The aim is the biaxial strain in the (0001) plane giving Au3Pt2 (R-3m) a density of 18.704 g/cm³, within 0.040 g/cm³, found by EAM calculations in LAMMPS 22 Jul 2025. Values exist only at -2, -1, 0, +1 and +2 %, with no intermediate settings.

The first run, at -1 %, gives 18.893 g/cm³. The value so far is too high. Since stretching a crystal usually lowers its density, the next run uses +1 %, which gives 18.513 g/cm³. A straight line through the last two runs reaches the target at about 0.0 %, and the nearest available setting, 0 %, gives 18.698 g/cm³. The target of 18.704 g/cm³ is thus met within the tolerance.